Target: a volume per atom of 11.76 Å³, within 0.20 Å³, among 10 crystals that contain iron. Each candidate is calculated separately with PET-OMat-S in UPET 0.3.1. The following table gives the mean atomic mass, known beforehand, for every candidate.

| candidate | structure | mean atomic mass (u) |
|---|---|---|
| ScFeGe | P-62m | 57.8 |
| MnFeNi2 | Imm2 | 57.0 |
| FeCo2Pd | P4mm | 70.0 |
| Fe4Ni | I4/mmm | 56.4 |
| FeNi2OsB4 | Pm | 50.8 |
| GaFeO3 | R3c | 34.7 |
| LiMnFeO4 | Imma | 26.0 |
| Ta2MnFe | P4/mmm | 118.2 |
| FeSiO3 | C2/c | 26.4 |
| V12FeCoNi2 | Fm-3 | 52.7 |

For crystals that contain iron, earlier results indicate that the volume per atom is mostly larger when the mean atomic mass is higher. This is used to select candidates. The first candidate is FeNi2OsB4. Its volume per atom comes out as 8.55 Å³. Too low. Moving to a higher mean atomic mass, Ta2MnFe (118.2 u) is calculated next and gives 14.33 Å³. The result is too high. FeCo2Pd, with a lower mean atomic mass of 70.0 u, follows and gives 12.33 Å³. A straight line through the previous two results gives a mean atomic mass of about 56.3 u for the target. Next is Fe4Ni (56.4 u), the nearest remaining, with 11.56 Å³. This meets the target within the tolerance, and the search among the crystals ends here.